The aim is to find the uniaxial strain along z at which Ag2O (Pn-3m) has a volume per atom of 17.79 Å³ (tolerance 0.03 Å³). Calculations were run with PBEsol in the unnamed plane-wave code. The available settings are limited to 0, +0.6, +1.2, +1.8, +2.4 and +3 %.

A first calculation at 0 % returns 17.38 Å³. The value so far is too low. Since stretching a crystal usually gives it more volume, the next run used +1.8 %, which gave 17.69 Å³. The last two runs, joined by a straight line, point to about +2.38 %. Taking the nearest available setting, +2.4 %, gives 17.80 Å³. The result falls within the tolerance, which completes the search.